The target is a mean nearest-neighbour distance of 2.423 Å for NiPdGe2 (P2_1/m), within 0.002 Å. The corresponding pressure is located by a sequence of BEEF-vdW calculations in VASP 6.6.1. Runs can be performed at 0, 3, 6 and 12 GPa and at no other settings.

The first run, at 0 GPa, gives 2.436 Å. The current value is too high. It is known that pressure usually brings the atoms closer together. The search therefore moves to 6 GPa, which yields 2.409 Å.

A straight line through the last two runs reaches the target at about 2.9 GPa. The nearest available setting, 3 GPa, gives 2.422 Å. Since this is within the tolerance, the search terminates here, having required three runs.